## Matching a required minimum direct gap within crystals that contain oxygen

Of 14 crystals that contain oxygen, which reaches a minimum direct gap of 1.72 eV, within 0.10 eV? Calculations with rev-vdW-DF2 in VASP answer this, one candidate at a time. The mean nearest-neighbour distance of each candidate, known from earlier calculations, is listed below.

| candidate | structure | mean nearest-neighbour distance (Å) |
|---|---|---|
| ZrHfO4 | P-4m2 | 2.07 |
| ScHO2 | R-3m | 1.44 |
| GeSn3O4 | I4mm | 2.15 |
| AlHO2 | Cmc2_1 | 1.45 |
| CaSn3O4 | Cm | 2.17 |
| ZnSnO2 | Pmm2 | 2.07 |
| SiGeO4 | P-4m2 | 1.72 |
| H2SeO3 | P1 | 1.23 |
| Ge2SO | P-4m2 | 2.36 |
| V2PbO6 | C2/m | 1.81 |
| AlIn3O6 | R3 | 2.00 |
| TiWO5 | Pmc2_1 | 1.80 |
| Ge3SO6 | P2_1/m | 1.72 |
| Mg2CdSn5O8 | Pm | 2.12 |

Within crystals that contain oxygen, earlier results show mean nearest-neighbour distance and minimum direct gap mostly moving in opposite directions, a larger mean nearest-neighbour distance with a smaller minimum direct gap. This guides the search. The search starts with AlHO2, which gives 5.34 eV. This is too high, so the next candidate has a larger mean nearest-neighbour distance: CaSn3O4, with 2.17 Å. It gives 1.14 eV. The value lies below the target, so ZrHfO4 is chosen for its smaller mean nearest-neighbour distance, 2.07 Å. It yields 4.34 eV. Drawing a straight line through the two most recent results points to a mean nearest-neighbour distance of roughly 2.15 Å. Among the candidates left, GeSn3O4 lies closest, at 2.15 Å, and its calculation returned 1.79 eV. The result is within the tolerance. This crystal is the one sought, found after four runs.